For AlRh (CsCl type), which pressure gives an elastic constant C12 of 135 GPa, within 1 GPa? Each run is a PET-OMAD-S calculation in UPET. Runs can be made only at 0, 1.5, 3 and 6 GPa. Settings in between cannot be run.

A first calculation at 6 GPa yields 158 GPa.

The first run used a setting at one end of the range. Its result was too high. Only settings on one side remain. The next run uses 3 GPa and gives 146 GPa.

The last two runs define a straight line. It hits the target near 0.2 GPa. The run at 0 GPa, the nearest setting, gives 136 GPa.

This lies within the tolerance. The search ends.